### Adjusting strain along [0001] under uniaxial stress to set the band gap of LaGaO3 (R-3c)

The aim is to find the strain along [0001] under uniaxial stress at which the band gap of LaGaO3 (R-3c) equals 3.158 eV to within 0.005 eV. Calculations were performed with LDA in CP2K 2026.2. Prior to these calculations, the crystal structures were relaxed with PBE. Within this data set, the setting takes the values -0.75, 0, +0.75 and +1.5 % only.

Starting at +0.75 %, the calculation gives 3.106 eV.
Since the result falls short of the target and one run does not indicate the direction, a second calculation was made at 0 %. It yields 3.138 eV.
The last two results, connected by a straight line, meet the target at about −0.47 %. At −0.75 %, the closest available setting, the result is 3.156 eV.
The deviation from the target of 3.158 eV is within the tolerance, and the search ends after three runs.